GFN1-xTB calculations in tblite are used to find at which pressure the mean nearest-neighbour distance of Si5Sn (Imm2) equals 2.420 Å, within 0.001 Å. The accessible settings are limited to 0, 0.5, 1 and 1.5 GPa, and no intermediate values can be run.

At 0 GPa, the first run gives 2.424 Å.

Because pressure usually brings the atoms closer together, a value that is too high indicates which side to search next. The choice is 0.5 GPa, giving 2.420 Å. This meets the target of 2.420 Å within the tolerance, and no further runs are needed after two runs.